We searched among 10 crystals that contain tantalum for one with a density of states near the Fermi level of 0.88 states/eV per atom, within 0.02 states/eV per atom, calculating the density of states near the Fermi level with optB88-vdW in VASP for one candidate at a time. The structures entering the calculations were taken from an earlier relaxation with PBE. The known values of the mean atomic mass for the candidates are collected in the following table.

| candidate | structure | mean atomic mass (u) |
|---|---|---|
| TaVSe4 | Cmmm | 91.3 |
| Ta3Cr3Ga2 | Pmm2 | 104.8 |
| CaLaTa2O6 | Fm-3m | 63.7 |
| Ta2S5 | I4/mmm | 74.6 |
| TaSiC2 | P6_3mc | 58.3 |
| TiTaAlC | R3m | 67.0 |
| TiTaCuRu | F-43m | 98.4 |
| TaAuPb2O6 | Fm-3m | 88.8 |
| Ta2V2CN3 | P3m1 | 64.7 |
| TaCo3Ir3Mo | Pm | 128.8 |

Earlier results for crystals that contain tantalum link a higher mean atomic mass to a higher density of states near the Fermi level in most cases, and this tendency served as a guide in choosing among them.

The search started with Ta2V2CN3, whose density of states near the Fermi level comes out as 0.41 states/eV per atom. The value falls short of the target, and we therefore selected TiTaCuRu, whose mean atomic mass of 98.4 u is higher. Its calculation gives 0.82 states/eV per atom. A straight line through the last two results puts the target at a mean atomic mass of about 103.3 u. Of those left, Ta3Cr3Ga2 comes nearest (104.8 u), and it gives 0.89 states/eV per atom. This candidate is accordingly the crystal in question, which brought the search to an end.